Tuning the bulk modulus of MgO (rock salt) by biaxial strain in the (001) plane

At which biaxial strain in the (001) plane does MgO (rock salt) have a bulk modulus of 161.4 GPa, within 0.7 GPa? We answer this question with PBEsol calculations in Quantum ESPRESSO. Our runs are limited to the settings -1.5, -1, -0.5 and 0 %.

The first run, at 0 %, gives 157.6 GPa. I start at one end of the range, and the result falls short. This leaves settings on one side only. With -0.5 %, the value becomes 161.9 GPa. This meets the target of 161.4 GPa within the tolerance, and the search finishes after two runs. Interpolation between the runs places the exact value of 161.4 GPa at about -0.442 %.